Question: which of these 16 crystals that contain tin reaches a minimum direct gap of 3.2 eV, within 0.1 eV? I answer it by calculating candidates one by one with RPBE in VASP 6.6.1. The structures used here had already been relaxed with PBE. Below is the mean atomic mass of every candidate, known before the search.

```
candidate                  mean atomic mass (u)
SrSnO3 (cubic perovskite)                    51
GeSnC2 (P3m1)                                54
Tl2SnCl6 (Fm-3m)                             82
Rb2SnF6 (P-3m1)                              45
SnO2 (P4_2/nmc)                              50
Ca2ZrSnO6 (Amm2)                             39
HfSnO4 (P-4m2)                               60
Cd4SiGeSn2O12 (R-3)                          49
Ca2TiSnO6 (Amm2)                             34
Ca2HfSnO6 (Amm2)                             47
Si2Ge3Sn (Imm2)                              65
GeSn2Te3 (P-3m1)                            115
SnC (P6_3mc)                                 65
HfSn3C4 (P-43m)                              73
Ge3SnTe2SeS (Pm)                             88
ZrHf2Si4SnO16 (Immm)                         39
```

Earlier results for crystals that contain tin show that those with a higher mean atomic mass mostly have a smaller minimum direct gap. I use this to choose the next candidate. The first candidate is SnC. Its minimum direct gap is 0.7 eV. Since that falls short, I pick Ca2TiSnO6, with the lower mean atomic mass of 34 u. Its result is 3.4 eV. Too high. I move to a higher mean atomic mass and choose Ca2ZrSnO6 (39 u), which gives 3.2 eV. That matches the target of 3.2 eV within the tolerance, so I stop here.